Thickness of a film with (100) faces and the minimum direct gap of YSc2InN4 (I4/mmm)

This section determines, by PBEsol calculations in GPAW, the thickness of a film with (100) faces for which the minimum direct gap of YSc2InN4 (I4/mmm) is 0.93 eV, within 0.01 eV. The admissible settings for a run are limited to 4.6, 7, 9.3 and 11.6 Å.

The initial run is made at 4.6 Å and gives 1.21 eV. At the limit of the range the value obtained was higher than required. The search therefore moves inward to 7 Å, for which the calculation gives 1.03 eV.

The previous step fell short of the target in the correct direction. A run further on, at 11.6 Å, yields 0.91 eV. The target is enclosed by the runs at 7 Å and 11.6 Å. The setting 9.3 Å lies between them and gives 0.93 eV. As this is within the tolerance of the target value, no further runs were made. The search required four runs.